To find a c-axis product of resistivity and mean free path of 5.312 ×10⁻¹⁶ Ω m² within 0.600 ×10⁻¹⁶ Ω m² among 14 crystals that contain tungsten, the candidates are calculated one by one with PBEsol in the unnamed code. The table below lists the Fermi velocity of every candidate, taken from earlier calculations.

| candidate | structure | mean Fermi velocity (×10⁵ m/s) |
|---|---|---|
| TaAl2W | P4/mmm | 4.809 |
| RuWN2 | P3m1 | 3.735 |
| TiCuPtW | P4mm | 2.171 |
| Ti2InW | P4/mmm | 3.368 |
| PtWMo2 | P4/mmm | 6.057 |
| WGeC2 | P-4m2 | 5.499 |
| CoW | P4/mmm | 5.160 |
| Ti2AlW | P4/mmm | 3.883 |
| TaW | P4/nmm | 7.263 |
| TiNbAlW | P4mm | 2.760 |
| HfWSi | I4mm | 4.239 |
| TiWN | R3m | 4.062 |
| Nb3W | P4/mmm | 5.611 |
| TiTaAlW | P4mm | 2.859 |

Within crystals that contain tungsten, earlier results link a higher Fermi velocity to a smaller value of c-axis product of resistivity and mean free path in most cases. The candidates are chosen accordingly.

1. For TaAl2W, the first candidate, the calculation gives 9.175 ×10⁻¹⁶ Ω m².
2. Too high a value calls for a higher Fermi velocity, so Nb3W (5.611 ×10⁵ m/s) follows. It gives 5.178 ×10⁻¹⁶ Ω m².

With this result the search for a crystal matching 5.312 ×10⁻¹⁶ Ω m² is complete.